At which share of Ge replaced by Si does the density of HfGe2N4 (R3m) come to 6.80 g/cm³, within 0.05 g/cm³? Calculations with SevenNet-l3i5, run in SevenNet, are used to find out. Runs can be carried out at 0, 25, 75 and 100 %, and nowhere in between.

The search begins at 75 %, which gives 7.00 g/cm³. This lies above the target. To establish the direction, a second run is carried out at 25 %, which gives 7.58 g/cm³.

A straight line through the last two runs reaches the target at about 92 %. The nearest available setting is 100 %, which gives 6.82 g/cm³. As this is within the tolerance around the target, the search ends.